### Strain along [001] under uniaxial stress needed for a given volume per atom in ZnCd5SeS5 (P2)

At what strain along [001] under uniaxial stress is the volume per atom of ZnCd5SeS5 (P2) equal to 24.37 Å³, within 0.01 Å³? PBEsol calculations in VASP give the answer. The search is limited to -3, -1.5, 0, +1.5 and +3 %, as runs at other settings are not possible.

Starting at 0 % gives 24.30 Å³. +3 % comes next, because stretching a crystal usually gives it more volume and the value so far is too low. It gives 24.43 Å³. A linear estimate from the last two runs puts the target near +1.6 %. The closest setting, +1.5 %, gives 24.37 Å³. That result is close enough to 24.37 Å³. The search stops after three runs.